To find the biaxial strain in the (0001) plane at which Ti4CrN3 (P6_3/mmc) attains a mean nearest-neighbour distance of 2.181 Å, within 0.001 Å, we performed a series of PET-OMat-S calculations with UPET. Since runs are possible only at -1, -0.5, 0, +0.5 and +1 %, the answer is restricted to these values.

The first calculation, at +0.5 %, gives 2.186 Å. It is known that stretching a crystal usually moves its atoms apart. As the current result was too high, this pointed to 0 % as the next setting, and the run there gave 2.181 Å. This value lies within the tolerance, so the search was complete after two runs.